The question here is which biaxial strain in the (001) plane gives Sr3Ca3Au2Hg2 (Amm2) a density of 6.32 g/cm³, within 0.01 g/cm³. We calculate the density with PBEsol, using Quantum ESPRESSO. For this question, the available settings are -1, 0, +1 and +2 %, and we cannot compute any values in between.

We begin with a run at 0 %, which gives 6.45 g/cm³.
So far the result is too high. We know that stretching a crystal usually lowers its density. This points to +2 %, which yields 6.32 g/cm³.
The search stops here, with two runs in total, because this value matches 6.32 g/cm³ closely enough.